To find the pressure at which the lattice parameter a of YSe (rock salt) is 5.679 Å, within 0.004 Å, I ran a series of calculations with PW91 in Quantum ESPRESSO. Runs are possible only at 0, 1, 2, 3 and 4 GPa, so that is the set of settings to choose from.

The first setting was 3 GPa, with a result of 5.699 Å.

The value so far was too high, and since pressure usually shortens the lattice parameters, the next setting had to lie on the side that corrects this. I chose 4 GPa, which gave 5.679 Å.

Since this lies within the tolerance, the search was complete after two runs.